I look for the strain along [001] under uniaxial stress that gives ZrTi3Si4Ge4 (C2) a uniaxial stress of 1.317 GPa, within 0.300 GPa. Method: PBE, run in CP2K. I can only run the calculation at -1, -0.5, +0.5 and +1 %.

First run, at +1 %: 2.778 GPa. So far the result is too high. I know that more stretching needs more tensile stress. That points to -0.5 %, and there I got -1.447 GPa. The last two points, joined by a straight line, put the target near +0.48 %. Closest available: +0.5 %. It gives 1.407 GPa. That meets the target of 1.317 GPa, and I end the search.